The shear modulus of LuN (rock salt) should reach 188.18 GPa within 1.00 GPa. The share of Lu replaced by Ti is varied to find the point. Method: PBEsol, program: VASP 6.6.1. The choice is limited to 0, 25, 50, 75 and 100 %. Runs at other settings are not possible.

The first run is at 50 %. It gives 175.10 GPa. This is too low. One run does not show which way to go, so a second run is made at 75 %. It gives 184.24 GPa. The value moved toward the target but did not reach it. 100 %, further on, gives 187.78 GPa. The target was 188.18 GPa. This result is within the tolerance. No further runs are needed.